The aim is to find, among 10 crystals of space group C2, one with a formation energy of -1.874 eV/atom, to within 0.060 eV/atom. Candidates are calculated one after another with PBEsol, using SIESTA 5.4.2. The table below collects the volume per atom for every candidate, as found in earlier calculations.

```
candidate	volume per atom (Å³)
CoCu2SnTe4	27.00
CoCu2SnS4	18.81
Ta3NbBi4	22.69
Sn3Pb2C5	17.30
GeSnPb6C4	23.76
CoCu2SnSe4	22.23
W2MoSiGe5	14.84
TaNb3Bi4	22.78
TiCoSi3Ge	13.25
Ba2Zn3PbO6	16.20
```

The choice is guided by a trend seen earlier for crystals of space group C2. Those with a larger volume per atom mostly show a higher formation energy.

Candidate 1 is CoCu2SnTe4. The calculation gives 0.153 eV/atom. That is above the target, so the next candidate has a smaller volume per atom: Ba2Zn3PbO6, at 16.20 Å³. It gives -1.898 eV/atom. This crystal is the one that was looked for, so the search stops here.